The goal is the biaxial strain in the (110) plane at which BeO (P4_2/mnm) has a maximum zone-centre phonon frequency without LO shift of 916.20 cm⁻¹, to within 3.00 cm⁻¹. Each run uses PBEsol in VASP. Runs are possible only at 0, +1.5, +3 and +4.5 %.

A first calculation at +1.5 % gives 945.32 cm⁻¹. That is too high. One run does not show which way to go, so we try +4.5 %. This gives 908.93 cm⁻¹. The target is crossed somewhere between +1.5 % and +4.5 %. A run at +3 % gives 926.21 cm⁻¹. Result of the search: no setting fits. 916.20 cm⁻¹ sits between the values for the neighbours +3 % and +4.5 %, and both are too far off. The nearer is +4.5 %, at 908.93 cm⁻¹. Joining the two results by a straight line gives about +3.9 %.

All runs described above appear below, in order.

```
strain (%)  max. phonon at Γ, no LO shift (cm⁻¹)
1.5                                       945.32
4.5                                       908.93
3                                         926.21
```